## Search over biaxial strain in the (001) plane for a target strain normal to the plane of Ga2In4Sb3P3 (Cm)

Target: a strain normal to the plane of -1.361 % (within 0.100 %) for Ga2In4Sb3P3 (Cm). The biaxial strain in the (001) plane is varied and each setting is calculated with LDA in SIESTA 5.4.2. The entries for this crystal cover -1.6, -0.8, +0.8 and +1.6 % and no other settings.

The first run, at +0.8 %, gives -0.692 %.

The last result is too high. As a crystal that is stretched in a plane usually gets thinner across it, the next candidate is +1.6 %, whose run gives -1.376 %.

This value is close enough to -1.361 %, so no further runs are needed. Total: two runs.